Goal: find, among 14 films that contain aluminium, one with an ionisation energy of 4.78 eV (±0.10 eV). Each candidate is calculated in turn with PBE in SIESTA 5.4.2. All structures had been relaxed with PBEsol before these runs. Each candidate's band gap, from earlier calculations:

```
candidate          crystal structure                    film  band gap (eV)
Al2GaP2N(11-20)                 P3m1                   5.5 Å           0.61
AlH3(11-20)                     R-3c                   8.8 Å           2.16
YScAlN3(11-20)                  P3m1                   4.8 Å           0.61
AlGa2P3(100)                    Imm2                   5.8 Å           0.41
AlGaO3(11-20)                    R-3                   9.8 Å           2.31
AlGa2Sb2P(11-20)                P3m1                   8.4 Å           0.82
AlGaIn2As4(010)                   Cm                   4.2 Å           1.71
ScAlInN3(11-20)                 P3m1                   7.8 Å           0.37
Al2SbP(11-20)                    R3m                  14.4 Å           0.31
AlGa4Sb5(11-20)                  R3m                   4.3 Å           1.15
AlInO3(11-20)                    R3c                  10.3 Å           1.88
Al4GeO8(001)                    C2/m                   7.6 Å           1.79
AlGaIn3As5(11-20)                R3m                   6.3 Å           0.42
Al3InO6(0001)                      –  9 Å, In at the surface           2.15
```

Among films that contain aluminium, those with a larger band gap have mostly had a higher ionisation energy in earlier results. That guides which candidate to try. Starting with Al4GeO8(001): 6.63 eV. Too high. A smaller band gap should help, so YScAlN3(11-20) (0.61 eV) comes next and yields 3.16 eV. A linear estimate from the last two points gives a band gap of about 1.16 eV. AlGa4Sb5(11-20) (1.15 eV) is nearest and gives 4.71 eV. This crystal fits, so the search stops.